The aim is to find, among 15 crystals that contain iridium, one with a volume per atom of 14.6 Å³ within 0.2 Å³. Candidates are calculated one at a time with LDA in SIESTA 5.4.2. Known values of the mean atomic mass for the candidates are as follows.

```
candidate      structure  mean atomic mass (u)
TiIr7              Fm-3m                   174
Co4NiCu2Ir          P2/m                    77
IrO2              rutile                    75
IrW                 Pmma                   188
ZrIr3         Cu3Au type                   167
Ni2Ir5Si2Ge2        P3m1                   116
HfAlIrRu           F-43m                   125
IrRu3Si4              Pm                    76
Cu6PtIr3           P-6m2                   115
Ir3O8               Cmmm                    64
PdIrSi2           Pmn2_1                    89
AuIrTe2             R-3m                   161
Ir5Re3              Pmm2                   190
IrWO4               Cmmm                    73
TiIrSi2           Pmc2_1                    74
```

Previous calculations on crystals that contain iridium show a tendency for the volume per atom to be larger when the mean atomic mass is higher, and this informs the selection.

1. Starting with Cu6PtIr3, the result is 12.5 Å³.
2. The value lies below the target. The next candidate has a higher mean atomic mass: HfAlIrRu, at 125 u, which gives 14.7 Å³.

The crystal therefore meets the requirement, and the search stops after two runs.